# Candidates from films that contain aluminium for a required band gap

The task is to pick out, from 12 films that contain aluminium, a crystal whose band gap is 1.067 eV within 0.040 eV. Candidates are run one after another with PBE in the unnamed code.

Previously calculated mean nearest-neighbour distance per candidate:

| candidate | crystal structure | film | mean nearest-neighbour distance (Å) |
|---|---|---|---|
| Al2PN(11-20) | P3m1 | 15.7 Å | 2.0032 |
| Al4Ga6Sb5As5(11-20) | – | 9 Å, As at the surface | 2.5548 |
| Al4CuRu(100) | P4/nmm | 4.1 Å | 2.4405 |
| AlGaInBSb4(010) | Cm | 4.3 Å | 2.4546 |
| Al5GaCo(001) | – | 13 Å, Ga at the surface | 2.6030 |
| Al2InAs3(010) | Imm2 | 6.2 Å | 2.5028 |
| Li5Al4(11-20) | P-3m1 | 4.5 Å | 2.6647 |
| AlAs(110) | zinc blende | 10.1 Å | 2.4607 |
| Al2GaAsP2(010) | Imm2 | 11.8 Å | 2.3801 |
| Al2TeC(11-20) | R3m | 9.0 Å | 2.1104 |
| Al3Ru5Ge2(110) | – | 11 Å, Ge at the surface | 2.5941 |
| NbAlO4(100) | C2/m | 11.7 Å | 1.8711 |

Past results for films that contain aluminium: where the mean nearest-neighbour distance is larger, the band gap is mostly smaller. Choosing candidates on that basis.

Started with Li5Al4(11-20). Its band gap comes out at 0.000 eV.

That is below the target. Moved to a smaller mean nearest-neighbour distance with Al2GaAsP2(010), at 2.3801 Å. Result: 1.070 eV.

This crystal meets the target of 1.067 eV. Search ended after two runs.